The question is which of 9 sheets that contain tin reaches an electron affinity of 3.7 eV, within 0.1 eV. Each candidate is calculated in turn, with LDA in PySCF 2.15.1. These calculations start from structures relaxed with another method, rev-vdW-DF2. Table: band gap for each candidate, from earlier calculations.

| candidate | form | band gap (eV) |
|---|---|---|
| Sn4TeSe2S | 2 layers | 0.388 |
| Sn2SeS | single layer | 1.071 |
| SnSb2Te4 | parallel, Te over a deeper Te | 0.345 |
| PtSn3Se8 | 2 layers | 0.827 |
| PtSnSe2S2 | 2 layers | 0.745 |
| GeSnTe2 | single layer | 0.726 |
| Sn2AsBr | 2 layers | 0.365 |
| PbSnS2 | 2 layers | 1.062 |
| SnO | 2 layers | 1.116 |

Earlier results for sheets that contain tin show a trend. Those with a larger band gap mostly have a smaller electron affinity. This guides the choice of candidates. The search starts with PtSnSe2S2. Result: 4.8 eV. Too high. So the next candidate has a larger band gap. This is SnO, at 1.116 eV. Result: 3.7 eV. It matches 3.7 eV within the tolerance. The search ends with this crystal.